Which of 11 crystals of space group I-42d has an effective electron mass of 0.252 mₑ, within 0.020 mₑ? The effective electron mass is calculated for one candidate at a time with r2SCAN in VASP.

Earlier calculations provide the minimum direct gap of every candidate. The table shows them.

| candidate | minimum direct gap (eV) |
|---|---|
| CaSiN2 | 4.7 |
| GeO2 | 4.7 |
| AlInAs2 | 1.3 |
| ZnGeP2 | 1.6 |
| CaGeH2O4 | 5.0 |
| GaAgSe2 | 0.8 |
| ZnSiP2 | 1.6 |
| CaLa2Se4 | 2.3 |
| NaInSe2 | 2.0 |
| CaSiAs2 | 1.8 |
| ZnSnP2 | 1.3 |

In crystals of space group I-42d, minimum direct gap and effective electron mass mostly rise together, according to earlier results. So a larger minimum direct gap points to a larger effective electron mass. This guides the choice.

The first candidate is GeO2. Its effective electron mass comes out at 0.484 mₑ.

The result is above the target, so a crystal with a smaller minimum direct gap comes next. This is NaInSe2, with 2.0 eV. Its result is 0.244 mₑ.

This crystal meets the target of 0.252 mₑ. The search stops here.